This memo records a search among 10 crystals with the wurtzite structure for a minimum direct gap of 1.7 eV within 0.1 eV, calculating one candidate at a time with r2SCAN+D3(BJ) in the unnamed code.

The table below gives the mean atomic mass of every candidate, which is known beforehand.

```json
[
  {"candidate": "BP", "mean atomic mass (u)": 20.9},
  {"candidate": "InP", "mean atomic mass (u)": 72.9},
  {"candidate": "CdTe", "mean atomic mass (u)": 120.0},
  {"candidate": "CdSe", "mean atomic mass (u)": 95.7},
  {"candidate": "AlAs", "mean atomic mass (u)": 51.0},
  {"candidate": "SiSn", "mean atomic mass (u)": 73.4},
  {"candidate": "CdS", "mean atomic mass (u)": 72.2},
  {"candidate": "MgS", "mean atomic mass (u)": 28.2},
  {"candidate": "AlN", "mean atomic mass (u)": 20.5},
  {"candidate": "AlSb", "mean atomic mass (u)": 74.4}
]
```

Earlier results for crystals with the wurtzite structure show that a higher mean atomic mass mostly goes with a smaller minimum direct gap. This guides the choice among crystals with the wurtzite structure. Starting with MgS, the calculated minimum direct gap is 4.2 eV. Since the value exceeds the target, AlSb is chosen next for its higher mean atomic mass of 74.4 u. Result: 1.4 eV. By a linear estimate from the last two results, the target lies at a mean atomic mass near 69.5 u. CdS, at 72.2 u, is the closest remaining candidate and gives 1.7 eV. This crystal satisfies the requirement, so no further candidates are checked. Total: three runs.